**Searching among crystals that contain phosphorus for a chosen density**

Goal: find which of 11 crystals that contain phosphorus has a density of 2.3 g/cm³, within 0.1 g/cm³. We calculate the density one candidate at a time with rev-vdW-DF2 in VASP 6.6.1. The table below gives the mean atomic mass, known in advance, for each candidate.

```
candidate,mean atomic mass (u)
Mn2As3P2Br2Cl (Cm),59.2
Ga2B4PN5 (P3m1),23.6
B3PN2 (Cmcm),15.2
Co2PBr (P3m1),57.2
SiPI (P3m1),62.0
CdSiPCl (P3m1),51.7
HgSiPN (P-6m2),68.4
NiPSe3 (C2/m),65.3
BeSiP2 (P-6m2),24.8
GaBP2 (Aem2),35.6
LiCu2P2 (I4/mmm),39.2
```

Among crystals that contain phosphorus, a higher mean atomic mass mostly goes with a higher density, according to earlier results. The search uses this to pick candidates. HgSiPN goes first, with a density of 5.8 g/cm³. Above target, so a lower mean atomic mass is next: B3PN2 (15.2 u) gives 2.3 g/cm³. This is the crystal we want, and the search ends.